A target band gap among crystals of three elements

Among 9 crystals of three elements, we look for one whose band gap is 5.07 eV, to within 0.20 eV. Each candidate is calculated in turn with mBJ, using VASP. The crystal structures had been relaxed beforehand with another method, PBEsol.

For every candidate the mean atomic mass is already known, and the table below lists it.

```
candidate	structure	mean atomic mass (u)
Ba2SnO4	I4/mmm	65.34
AlAsO4	I-4	27.65
HgCdTe2	R3m	142.05
BeSiN2	I-42d	16.28
NaScO2	R-3m	24.99
BaTiO3	P4mm	46.64
Ga4As3P	Amm2	66.83
Ba4Te3Se	Pm-3m	126.39
LiMgAs	half-Heusler	35.39
```

Among crystals of three elements, a higher mean atomic mass has mostly gone together with a smaller band gap in earlier results, and the search makes use of this.

We begin with Ga4As3P and obtain 1.80 eV.

This is too low, so the next candidate should have a lower mean atomic mass: BeSiN2, with a mean atomic mass of 16.28 u. It gives 5.10 eV.

With this, the crystal that matches the target of 5.07 eV has been found.